Candidates among crystals of space group Cmmm that contain platinum with a prescribed Debye temperature

We sought, among 9 crystals of space group Cmmm that contain platinum, one with a Debye temperature of 224.56 K, within 2.00 K. The Debye temperature was calculated for one candidate at a time, using EAM in LAMMPS. Each candidate's mean atomic mass, known in advance, appears in the table below.

```
candidate	mean atomic mass (u)
CoNi2Pt	92.85
Fe7PdPt8	128.62
Fe3Ni2Pt	80.00
NiCu9Pt2	85.06
TiPt2	146.01
Co2NiPt	92.91
FeNi2Pt	92.08
Fe2NiPt	91.37
Fe2Ni2PdPt3	115.09
```

Earlier results for crystals of space group Cmmm that contain platinum show that those with a higher mean atomic mass mostly have a lower Debye temperature, and this trend guided the choice of candidates.

Starting with Fe7PdPt8, we obtain a Debye temperature of 277.45 K. Next, TiPt2 was chosen for its higher mean atomic mass of 146.01 u, since the previous value was too high. It yields 223.76 K. The search among crystals stopped here, with the sought crystal identified after two runs.